## Searching crystals of space group P3m1 for a given minimum direct gap

Using r2SCAN in VASP 6.6.1, I calculate the minimum direct gap of 15 crystals of space group P3m1 one by one until one comes to 0.70 eV, within 0.08 eV. The table below lists the volume per atom of each candidate, taken from earlier calculations.

| candidate | volume per atom (Å³) |
|---|---|
| MgHg2Te3 | 34.926 |
| LiSbSe2 | 29.317 |
| AlGaSbP | 24.428 |
| ScBN2 | 10.243 |
| YAlInN3 | 11.851 |
| Mg3Zn3TeS5 | 22.565 |
| MgZn2CdS4 | 21.724 |
| Al2BN3 | 8.974 |
| Al5In3As8 | 24.876 |
| MgBeHgS3 | 20.863 |
| ZnBeHgS3 | 19.696 |
| Al8Sb3As3P2 | 24.606 |
| ZnCd3S4 | 23.982 |
| Al3Sb2As | 27.265 |
| Y3Al3Ga2N8 | 13.410 |

Among crystals of space group P3m1, earlier results show that a larger volume per atom mostly comes with a smaller minimum direct gap. So I use the volume per atom to decide which candidate to try. For Al5In3As8, the first candidate, I get a minimum direct gap of 1.10 eV. Too high. The next candidate should have a larger volume per atom, so I pick Al3Sb2As (27.265 Å³), which gives 0.83 eV. By a straight line through the two latest results, the target should lie at a volume per atom near 28.415 Å³. The remaining crystal closest to this is LiSbSe2 (29.317 Å³). Its result is 0.70 eV. This is the crystal I was after, which ends the search.